## Finding the biaxial strain in the (001) plane that gives ScRu (CsCl type) the mean nearest-neighbour distance we want

At which biaxial strain in the (001) plane does ScRu (CsCl type) reach a mean nearest-neighbour distance of 2.729 Å, within 0.001 Å? I worked this out with LDA calculations in VASP 6.6.1. For the setting itself, the options are limited to -1, -0.5, 0, +0.5 and +1 %.

The first run, at 0 %, gave 2.719 Å. With the current value too low, and given that stretching a crystal usually moves its atoms apart, the sensible next step was +0.5 %. It produced 2.724 Å. From a linear estimate through the last two runs, the target should be at about +1.00 %. At +1 %, the nearest available setting, the result was 2.729 Å. This lands close enough to the target of 2.729 Å, and the search ended after three runs.

All of the runs above are collected here in the order I ran them.

```
strain (%)	mean nearest-neighbour distance (Å)
0	2.719
0.5	2.724
1	2.729
```